Here the question is which crystal among 10 crystals of space group Fm-3m that contain oxygen reaches a minimum direct gap of 3.4 eV, within 0.1 eV. We calculate the minimum direct gap candidate by candidate with PBEsol in the unnamed plane-wave code. The following table shows the formation energy for each candidate, as obtained in earlier calculations.

```
candidate  formation energy (eV/atom)
Sr2HfSnO6                       -2.85
TiCd2SiO6                       -2.09
Sr2HfPbO6                       -2.53
Sr2HfSiO6                       -3.21
MgSn2TeO6                       -1.41
Sr2NbGaO6                       -2.79
SrCaSn2O6                       -2.21
PaBa2LaO6                       -3.26
Ca2TaAlO6                       -3.11
Sr2HfGeO6                       -2.90
```

Since earlier results for crystals of space group Fm-3m that contain oxygen show that those with a higher formation energy mostly have a smaller minimum direct gap, we let the formation energy guide our choice.

1. The first candidate is Sr2HfSiO6, and the calculation gives 4.3 eV.
2. The result lies above the target. Following the rule of thumb, we pick a crystal whose formation energy is higher, namely Sr2NbGaO6 (-2.79 eV/atom), and obtain 3.4 eV.

The search among the crystals is complete, since this one meets the target of 3.4 eV.